Looking among sheets that contain tellurium for a given interlayer binding energy

Among 11 sheets that contain tellurium, we look for one with an interlayer binding energy of 0.205 J/m², to within 0.007 J/m². Each candidate is calculated in turn with LDA, using CP2K 2026.2.

From earlier calculations we already know the layer spacing of every candidate. They are collected here.

\begin{tabular}{lrr}
\hline
candidate & form & layer spacing (Å) \\
\hline
VTe2 & parallel, Te over a hollow & 6.66 \\
MoTe2 & turned 180°, Te over Te & 7.70 \\
MoTeSe & turned 180°, Te over a hollow & 6.79 \\
GeBi2Te4 & parallel, Te over a deeper Te & 13.71 \\
Sc2GeTe2Se2 & parallel, Se over Te & 14.22 \\
GaInTe2 & turned 180°, Te over In & 8.57 \\
InTe & parallel, Te over In & 8.68 \\
BiSbTeSe2 & turned 180°, Se over Se & 10.65 \\
Bi2Te3 & turned 180°, Te over Te & 11.31 \\
TiTe2 & parallel, Te over a deeper Te & 6.50 \\
TiTeSe & parallel, Se over Ti & 6.52 \\
\hline
\end{tabular}

For sheets that contain tellurium, earlier results suggest that where the layer spacing is larger, the interlayer binding energy is mostly lower. That points us toward the next candidate.

Our first choice is VTe2. The result is 0.290 J/m². Since the value is too high, we pick a candidate with a larger layer spacing. That is BiSbTeSe2, at 10.65 Å, which yields 0.108 J/m². The straight line through the two most recent results meets the target at a layer spacing near 8.52 Å. So GaInTe2 is next, at 8.57 Å, and it gives 0.157 J/m². The value falls short, so we go to MoTeSe, whose layer spacing of 6.79 Å is smaller. We obtain 0.202 J/m². This is the crystal we were looking for, and the search ends here.